This search looks for the strain along [010] under uniaxial stress that gives Ti3TaSi2Ge2 (Pmmm) a density of 6.889 g/cm³, to within 0.009 g/cm³. Each run is an r2SCAN calculation in VASP 6.6.1. Runs can be made at 0, +1.5, +3 and +4.5 % only.

A first calculation at 0 % yields 7.020 g/cm³.
The result so far was too high. Since stretching a crystal usually lowers its density, the next run used +1.5 %. It gave 6.958 g/cm³.
The last two runs define a straight line. It meets the target at about +3.2 %. The next run is at +3 %, the nearest setting. The result is 6.894 g/cm³.
This is within the tolerance, and the search ended.